The question here is which of 14 crystals that contain tellurium has a volume per atom of 21.09 Å³, within 0.40 Å³. The volume per atom is calculated one candidate at a time with PBEsol in VASP. For all candidates, the mean atomic mass is known in advance. The values are as follows.

```
candidate    structure  mean atomic mass (u)
In2SnTe4         I-4m2                 122.7
LiScTe2           R-3m                  76.8
GaInTe3           C2/m                 113.5
Sn4TeSeS2         P2/c                  93.2
CuAgHgSiTe4        I-4                 113.8
MnCdTe2         Pmn2_1                 105.6
Al2Te3              Cc                  87.4
Mg3ZnTeSe3        Imma                  62.9
Hg4Te3Se         P-4m2                 158.0
Cd5TeSe2S2        I4mm                  91.2
AgSbTeO           P3m1                  93.3
CsPTeH2O3           Cm                  42.7
Ge2Sb2Te5           Cm                 114.1
GeSn3Te3Se         R3m                 111.3
```

Since earlier results for crystals that contain tellurium show that a higher mean atomic mass mostly goes with a larger volume per atom, the mean atomic mass serves as a guide in this search.

1. The first candidate is LiScTe2, and its volume per atom comes out as 24.98 Å³.
2. Since the value is too high, the next candidate is Mg3ZnTeSe3, with a lower mean atomic mass of 62.9 u. Its result is 21.32 Å³.

Since this is within the tolerance of the target, no further crystals need to be examined.